I look for the pressure at which the change in volume per atom of MgO (P6_3/mmc) comes to −2.8 %, within 0.3 %, using PBEsol in VASP. I could only run the calculations at 4, 8, 12 and 16 GPa.

I start at 16 GPa, which gives −9.4 %.

The first run uses the setting at one end of the range and gives a value that is too low. Only settings on one side remain, so 12 GPa comes next. It gives −7.4 %.

A linear estimate from the last two runs puts the target near 2.8 GPa, so I run at 4 GPa, the closest available setting. It gives −2.8 %.

This is within the tolerance, so I stopped after three runs.